Data on crystals that contain arsenic: selection by shear modulus

Among 15 crystals that contain arsenic, a crystal with a shear modulus of 66 GPa, within 2 GPa, is sought. Calculations with PET-OMat-S in UPET are carried out for one candidate after another.

The mean nearest-neighbour distance of each candidate, known from earlier calculations, is listed in the following table.

| candidate | structure | mean nearest-neighbour distance (Å) |
|---|---|---|
| Ga4SbAs3 | P-43m | 2.53 |
| NiRhBiAs | P3m1 | 2.57 |
| Cs7K5In2As6 | Pm | 3.17 |
| Ta2NbAsO10 | Cm | 1.88 |
| Mn4Sb3As | P-6m2 | 2.66 |
| In5As2N3 | I-4m2 | 2.32 |
| Al8As5P3 | Pm | 2.42 |
| In3As2P | P3m1 | 2.63 |
| Ca3Zn6BiAs3P2 | P31m | 2.60 |
| Ba2Pd4As3P | P4mm | 2.71 |
| MoAs | NiAs type | 2.57 |
| Al4As3P | Cm | 2.44 |
| In4AsP2N | R3m | 2.45 |
| GaIn4As2P3 | Imm2 | 2.56 |
| K4NiPdAs4 | C2/m | 2.79 |

For crystals that contain arsenic, earlier results indicate that the shear modulus mostly falls as the mean nearest-neighbour distance rises. Candidates were therefore chosen on this basis.

The search begins with Cs7K5In2As6, which gives 5 GPa.

The last value lies below the target. Moving to a smaller mean nearest-neighbour distance, Al8As5P3 (2.42 Å) is calculated, and 42 GPa is obtained.

A straight line through the last two results puts the target at a mean nearest-neighbour distance of about 1.93 Å. Of the remaining candidates, Ta2NbAsO10 comes closest (1.88 Å), and it gives 67 GPa.

The target 66 GPa is thereby met, so this crystal was taken as the one looked for.